**Setting the strain normal to the plane of BaPd2Sb2 (P4/mmm) through the biaxial strain in the (001) plane**

Search over biaxial strain in the (001) plane for BaPd2Sb2 (P4/mmm), target strain normal to the plane -1.441 % within 0.200 %, using PBEsol in VASP. Settings other than -2, -1, +1 and +2 % cannot be run.

Start at -1 %, giving 0.993 %. Because a crystal that is stretched in a plane usually gets thinner across it and the current value is too high, +1 % is tried next. It gives -0.813 %.

By a linear estimate the target lies at about +1.7 %. Next run at +2 %, the nearest setting: -1.535 %. This is within tolerance, and the search ends after three runs.

All runs above are tabulated here in order of execution.

```
strain (%)  normal strain (%)
-1                      0.993
1                      -0.813
2                      -1.535
```